The aim of this part of the work was to locate the biaxial strain in the (0001) plane for which the elastic constant C11 of ZnBeTeSe (P3m1) equals 114.3 GPa within a tolerance of 0.5 GPa. The calculations were carried out with PBEsol in Quantum ESPRESSO 7.5. Since runs are possible only at -1.5, -1, -0.5 and 0 %, the answer is restricted to these values.

The first calculation, at 0 %, gives 110.8 GPa. The opening run used an extreme setting and fell short of the target. This left settings on only one side to test, so -1 % was tried next and yielded 117.2 GPa. Drawing a straight line through the last two points suggests that the target is reached at roughly -0.55 %. At the nearest available setting, -0.5 %, the calculation yields 114.0 GPa. This value lies within the tolerance, so the search was complete after three runs.